A band gap of 2.0 eV, within 0.1 eV, is the target for a search among 10 crystals that contain sulfur. Each candidate is calculated in turn with HSE06@PBE in GPAW 26.7.0. The geometries used here were obtained from an earlier relaxation with rVV10. Each candidate is listed below with its known mean atomic mass.

```
candidate          mean atomic mass (u)
ZnSnS2 (P-6m2)                       62
PdPtS4O10 (P-1)                      37
Ge2SeS (Amm2)                        64
PtSO (P3m1)                          81
Sn2SeS (Pmn2_1)                      87
Sn4TeSeSO (Pm)                       91
Ge3SnSe2S2 (Pm)                      70
Ge2Pb2TeSe2S (Pm)                   110
SnSeS (P3m1)                         77
Ge2Sn2TeSe2S (Pm)                    88
```

The choice is guided by earlier results for crystals that contain sulfur, in which a higher mean atomic mass mostly came with a smaller band gap.

For Ge2SeS, the first candidate, a band gap of 1.2 eV is obtained. A lower mean atomic mass is sought because the last value is too low. The candidate PdPtS4O10 (37 u) is taken and gives 2.0 eV. This crystal is therefore the one sought, and the search ends after two runs.